**Biaxial strain in the (001) plane as a route to a target mean nearest-neighbour distance in BaSr2Ti3O9 (Cmmm)**

Calculations with MACE-MPA-0 in MACE serve to find the biaxial strain in the (001) plane that brings the mean nearest-neighbour distance of BaSr2Ti3O9 (Cmmm) to 2.1537 Å, to within 0.0010 Å. Calculations are available only at -1, 0, +1 and +2 %, so the answer must be chosen from these settings.

The first run, at -1 %, gives 2.1250 Å.

Because stretching a crystal usually moves its atoms apart, a value that is too low calls for a move to 0 %. That setting gives 2.1395 Å.

From a linear estimate based on the last two runs, the target should lie near +1.0 %. The run at +1 %, the nearest available setting, gives 2.1508 Å.

The change was in the right direction yet fell short, and +2 % is tried next, with 2.1544 Å as the result.

The target of 2.1537 Å is thereby reached within the tolerance, after four runs in total.